Finding the volume per atom at which Cd (Pm-3m) reaches a target pressure

In this protocol the volume per atom is varied until the pressure of Cd (Pm-3m), calculated with PBEsol in the unnamed code, matches 7.9 GPa within 0.4 GPa. Within the present set of calculations, the setting can take only the values 21.55, 22.53, 23.509, 24.489 and 25.295 Å³, and values in between are not accessible.

The first run, at 24.489 Å³, gives 0.1 GPa. As the current result is too low and a smaller volume means a higher pressure, the search continues on the side this indicates, with 22.53 Å³. That run gives 4.6 GPa. A linear estimate based on the two latest runs puts the target near 21.09 Å³. Running at 21.55 Å³, the nearest available setting, we obtain 8.0 GPa. This lies within the tolerance around the target of 7.9 GPa, so the search ends here after three runs.